There are 12 candidates, all of them crystals of space group C2/c that contain phosphorus. We want one with a volume per atom of 24.2 Å³, accurate to 0.5 Å³. The calculations use PBE+U, run in VASP 6.6.1.

The table below gives the known mean atomic mass of every candidate.

| candidate | mean atomic mass (u) |
|---|---|
| Na3CoP2O8 | 22.7 |
| Na3CrP2O8 | 22.2 |
| CrNiPO5 | 27.7 |
| Eu3Ga2P4 | 79.9 |
| Na3NiP2O8 | 22.7 |
| Na3FeP2O8 | 22.5 |
| NiHgP2O7 | 39.4 |
| Eu3Al2P4 | 70.4 |
| MnNiPO5 | 28.1 |
| MnZnPO5 | 28.9 |
| MnPdP2O7 | 30.5 |
| Na3VP2O8 | 22.1 |

We can use a trend found in earlier results for crystals of space group C2/c that contain phosphorus. In these crystals, the volume per atom is mostly larger where the mean atomic mass is higher. That guides our choice.

The search begins with Na3NiP2O8, which gives 11.9 Å³.

This is too low. So we choose a crystal with a higher mean atomic mass: Eu3Al2P4, with 70.4 u. It gives 24.5 Å³.

The tolerance is met. We have found the crystal after two runs.